PET-OMat-S+D3(BJ) calculations in UPET 0.3.1 locate the pressure that gives K6CrIrF12 (R-3m) a density of 3.34 g/cm³, within 0.02 g/cm³. We can run calculations only at 0, 2, 4 and 8 GPa.

The search begins at 2 GPa, which gives 3.50 g/cm³. The current result is too high, and pressure raises the density. The search therefore tries 0 GPa next and obtains 3.35 g/cm³. That meets the target of 3.34 g/cm³ within the tolerance, and the search stops.